At which strain along [111] under uniaxial stress does the uniaxial stress of MnCoAgSn (F-43m) reach −1.212 GPa, within 0.200 GPa? Calculations with LDA in VASP 6.6.1 answer this. Calculations are available only at the following settings: -1.6, -0.8, +0.8 and +1.6 %.

Our starting point is −1.6 %, which gives −2.610 GPa.
The value so far is too low. Since more stretching needs more tensile stress, the next setting should lie on the side this indicates, so we try −0.8 %. It gives −1.173 GPa.
The result lies within the tolerance, so no further runs are needed.